Among 12 crystals that contain gallium, the one with a density of states at the Fermi level of 0.108 states/eV per atom, within 0.020 states/eV per atom, is sought. The density of states at the Fermi level is calculated with PBEsol in the unnamed plane-wave code for one candidate at a time.

Below, each candidate is listed with its mean nearest-neighbour distance from earlier calculations.

\begin{tabular}{lrr}
\hline
candidate & structure & mean nearest-neighbour distance (Å) \\
\hline
GaAuSb & P4/nmm & 2.658 \\
Al2GaBSbAs5 & R3m & 2.367 \\
AlGa3P2N2 & P3m1 & 2.049 \\
AlGa2AsP4 & P-4m2 & 2.382 \\
Gd2GaAu2Sb & P-6m2 & 2.792 \\
La2TiGaO6 & P4/mmm & 2.096 \\
ZnGa2Ni & P-3m1 & 2.411 \\
Ga2HgSn & Cm & 2.757 \\
CsSrGa4H4 & P2/m & 1.871 \\
EuAlGa2Pt & Imm2 & 2.614 \\
Gd2GaAu2As & P-6m2 & 2.737 \\
AlGaC & half-Heusler & 2.362 \\
\hline
\end{tabular}

Among crystals that contain gallium, earlier results show that the density of states at the Fermi level is mostly higher where the mean nearest-neighbour distance is larger. The candidates are chosen with this in mind.

1. A first calculation is made for EuAlGa2Pt, yielding 0.681 states/eV per atom.
2. A smaller mean nearest-neighbour distance is sought in the next candidate because the last result lies above the target. This leads to AlGa3P2N2, with 2.049 Å, which gives 0.106 states/eV per atom.

This crystal is therefore accepted as the one looked for, and the search is concluded.